## Finding a crystal with a wanted shear modulus among crystals of two elements

This search goes through 9 crystals of two elements to find one with a shear modulus of 147.7 GPa, within 5.0 GPa. The shear modulus is calculated with RPBE in SIESTA, one candidate at a time. Before we start, let's look at the formation energy of each candidate, as found in earlier calculations.

| candidate | structure | formation energy (eV/atom) |
|---|---|---|
| HfN | wurtzite | -1.329 |
| HfN | zinc blende | -1.512 |
| Sr3In | Fm-3m | -0.247 |
| HfN | rock salt | -1.735 |
| Al2O3 | R-3c | -2.819 |
| FeCo | CsCl type | -0.109 |
| ZrO2 | P4_2/mnm | -3.410 |
| AlSb | zinc blende | -0.219 |
| MgCd3 | P-6m2 | -0.034 |

Here a trend helps: among crystals of two elements, a higher formation energy mostly goes with a lower shear modulus, according to earlier results. This guides which candidate to try next.

As a first try, HfN (zinc blende) gives 83.8 GPa. This is too low, so a crystal with a lower formation energy is taken next: Al2O3, with -2.819 eV/atom. It gives 146.6 GPa. This is the crystal we were looking for, so the search is finished.